We want to know at which pressure the band gap of CaClF (P4/nmm) reaches 6.214 eV, within 0.010 eV. We answer this with r2SCAN+rVV10 calculations in VASP 6.6.1. Runs are available at 0, 2.5, 5 and 10 GPa and at no other settings.

The search opens with a run at 0 GPa, which gives 6.267 eV.

With the first run at a limit of the range and its value too high, the remaining choices all lie on one side. The run at 5 GPa yields 6.157 eV.

The linear estimate from the last two runs is about 2.4 GPa. The nearest setting we can use is 2.5 GPa, and it gives 6.212 eV.

The result is close enough to the target of 6.214 eV, and no further runs are needed.